**Finding the thickness of a film with (100) faces that gives HfSi (Pnma) a target mean nearest-neighbour distance**

To find the thickness of a film with (100) faces at which HfSi (Pnma) has a mean nearest-neighbour distance of 2.5780 Å (within 0.0008 Å), I ran a series of SevenNet-l3i5 calculations in SevenNet. Calculations can only be run at the following settings: 3.4, 6.8, 10.2 and 13.7 Å.

At 3.4 Å, the calculation gives 2.5204 Å. With the first run at the end of the available range giving a value that is too low, all remaining settings lie on one side of it. Of these, 6.8 Å is tried next and gives 2.5745 Å. Since the previous step helped but did not suffice, 10.2 Å was tried next and gave 2.5783 Å. This meets the target within the tolerance. The search is complete after three runs.